For GeSe (Pnma), the number of layers giving a mean nearest-neighbour distance of 2.606 Å within 0.001 Å is sought by calculation (rVV10, the unnamed code). Only the following settings are open for runs: 1, 2, 3 and 4 layers.

Starting at 3 layers, the result is 2.602 Å.
Too low. One run does not show which way to go, so a second run at 4 layers: 2.606 Å.
The target was 2.606 Å, and this result is within tolerance. Done.